**Bi2Te3 (R-3m): setting the volume per atom by biaxial strain in the (0001) plane**

The question is which biaxial strain in the (0001) plane brings the volume per atom of Bi2Te3 (R-3m) to 34.320 Å³, within 0.050 Å³. Calculations with PBE+D3(BJ) in the unnamed code answer it. The available settings are -1.2, 0, +1.2 and +2.4 %. No others can be run.

First setting: 0 %. Result: 33.640 Å³. So far the result is too low. Since stretching a crystal usually gives it more volume, the next setting is +2.4 %. It gave 34.345 Å³.

This meets the target of 34.320 Å³ within the tolerance. The search stops after two runs. For an exact 34.320 Å³, interpolation between runs suggests about +2.31 %.